**Screening of films with (110) faces for a target ionisation energy**

Calculations with AM05 in SIESTA 5.4.2 are made, candidate by candidate, to find which of 8 films with (110) faces reaches an ionisation energy of 4.91 eV within 0.05 eV. The calculations were performed on structures relaxed in advance with PBE.

Earlier calculations give the band gap of every candidate, as listed in the following table.

| candidate | crystal structure | film | band gap (eV) |
|---|---|---|---|
| Ge(110) | diamond | 4.1 Å, H-capped | 1.9 |
| MgO(110) | zinc blende | 8.2 Å | 2.8 |
| InCuSe2(110) | I-42d | 8.3 Å | 0.7 |
| GePb(110) | zinc blende | 4.6 Å | 0.4 |
| GaAgSe2(110) | I-42d | 6.4 Å | 1.6 |
| GeSn(110) | zinc blende | 6.6 Å, H-capped | 1.0 |
| SiO2(110) | I-4 | 6.3 Å | 3.5 |
| ZnSe(110) | zinc blende | 12.2 Å | 1.9 |

A trend is known from earlier results for films with (110) faces: a larger band gap mostly goes with a higher ionisation energy. It is applied here to guide the choice.

1. For SiO2(110), the first candidate, an ionisation energy of 8.16 eV is obtained.
2. With the result too high, InCuSe2(110) is calculated next, as its band gap of 0.7 eV is smaller. The value obtained is 4.94 eV.

The crystal sought is thereby found, and no further candidates are examined.